Which of 9 crystals that contain nickel reaches a Fermi velocity of 5.86 ×10⁵ m/s, within 0.10 ×10⁵ m/s, is settled by calculation. With LDA in GPAW 26.7.0, the candidates are treated one at a time. The structures used here are not relaxed with the present method but had been relaxed earlier with rev-vdW-DF2. The following table lists the known mean atomic mass of every candidate.

| candidate | structure | mean atomic mass (u) |
|---|---|---|
| NiSe | NiAs type | 68.83 |
| NiSe | zinc blende | 68.83 |
| NiTe2 | CdI2 type | 104.63 |
| Ni2AsCl | P4mm | 56.94 |
| NiPtTeS | R3m | 103.36 |
| NiSe | P4/nmm | 68.83 |
| Ni2SeS | P4mm | 57.10 |
| NiSe | wurtzite | 68.83 |
| NiO | P4/nmm | 37.35 |

For crystals that contain nickel, previous results indicate that the mean atomic mass and the Fermi velocity tend to rise together, those with a higher mean atomic mass mostly having a higher Fermi velocity. We use this to pick candidates.

1. For NiO, the first candidate, the calculation gives a Fermi velocity of 2.04 ×10⁵ m/s.
2. Too low. Following the rule of thumb, we choose NiTe2, whose mean atomic mass of 104.63 u is higher, and find 5.89 ×10⁵ m/s.

This crystal satisfies the search, which ends here after two runs.